Which of these 11 crystals of four elements has a longitudinal speed of sound of 6.293 km/s, within 0.100 km/s? We find out by calculating one candidate after another with MACE-MPA-0 in MACE. From earlier calculations, the volume per atom of each candidate is already known:

```
candidate     structure  volume per atom (Å³)
Zn4Cd3CuO8           Cm                 13.86
V2Ni6Si3Ge         P3m1                 11.75
NbCoAgRh           Pmmm                 14.79
YGaH2O4              Pm                 10.03
La3Y3Ta2O14          C2                 14.60
NiAgPt2Si4           Pm                 14.91
Li3AlGa2O6         P31m                 10.90
Al2Cu2SeS3           C2                 19.63
YSc3In2N6          Pmmm                 12.55
MgZn4CdO6          P3m1                 13.06
Sc2Al3In3O12         R3                 11.04
```

In earlier results for crystals of four elements, volume per atom and longitudinal speed of sound mostly move in opposite directions: a larger volume per atom, a lower longitudinal speed of sound. That tells us where to look.

We start with Al2Cu2SeS3, which gives 5.486 km/s.

Below target. Next is NiAgPt2Si4, with a smaller volume per atom of 14.91 Å³. Result: 4.585 km/s.

NiAgPt2Si4 went the wrong way, against the rule of thumb. The volume per atom does not decide everything. We continue. Since that is too low, we pick a crystal with a smaller volume per atom, namely YGaH2O4 at 10.03 Å³. It gives 6.251 km/s.

This crystal meets the condition, and the search ends here.